Among 11 crystals of space group P3m1 that contain nitrogen, which one has a minimum direct gap of 1.41 eV (within 0.09 eV)? We compute candidates singly with WC in FLEUR MaX-R8.1. All structures were relaxed with PBEsol before these calculations.

Each candidate comes with a known mean atomic mass, listed below.

| candidate | mean atomic mass (u) |
|---|---|
| ScAl3N4 | 23 |
| ScGaInN3 | 45 |
| Al5GaN6 | 24 |
| YScInN3 | 48 |
| ScIn2N3 | 53 |
| ScAl2N3 | 23 |
| Sc3GaIn2N6 | 43 |
| Al5InN6 | 28 |
| GaBPN | 31 |
| AlGa2N3 | 35 |
| AlGaInN3 | 42 |

For crystals of space group P3m1 that contain nitrogen, earlier results link a higher mean atomic mass mostly to a smaller minimum direct gap. We pick candidates with this in mind. The search begins with GaBPN and obtains 0.44 eV. Since the value is too low, we choose ScAl3N4, with a lower mean atomic mass of 23 u, and obtain 3.00 eV. A linear estimate from the last two results suggests a mean atomic mass of roughly 28 u. The closest remaining candidate is Al5InN6 (28 u), which yields 1.46 eV. Al5InN6 yields 1.46 eV and meets the target. The search takes three runs.